**Target Fermi velocity of LaSb (rock salt) and the corresponding biaxial strain in the (001) plane**

For LaSb (rock salt), the biaxial strain in the (001) plane that brings the Fermi velocity to 5.924 ×10⁵ m/s within 0.010 ×10⁵ m/s was sought through calculations with LDA in CP2K. The settings available for the runs are limited to -3, -2, -1 and 0 %.

At 0 %, the first calculation yielded 5.967 ×10⁵ m/s. Since the first run, at the outermost setting, gave too high a value, only one direction was left open. Accordingly, −2 % was examined next, and 5.821 ×10⁵ m/s was obtained. A straight line through the last two runs reaches the target at about −0.6 %. The nearest available setting, −1 %, gave 5.924 ×10⁵ m/s. The value agrees with the target of 5.924 ×10⁵ m/s within the tolerance, and the search was therefore stopped after three runs.